# How the biaxial strain in the (001) plane can be chosen to give Ba2TiSnO6 (P4/mmm) a set volume per atom

The question for Ba2TiSnO6 (P4/mmm) is this: at which biaxial strain in the (001) plane does its volume per atom come to 14.079 Å³, within 0.020 Å³? Calculations with optB88-vdW in VASP will tell us. In answering this, we are restricted to the settings at which a run can be made, namely 0, +0.8, +1.6 and +2.4 %.

At 0 %, the first calculation gives a value of 13.639 Å³. So far the result is too low. Physics tells us that stretching a crystal usually gives it more volume, and following that hint we move to +0.8 %, where the value comes out at 13.785 Å³. If we draw a straight line through the last two results, it meets the target at roughly +2.41 %. We therefore run at +2.4 %, the closest setting available, and obtain 14.088 Å³. This meets the target of 14.079 Å³ within the tolerance, which brings the search to an end.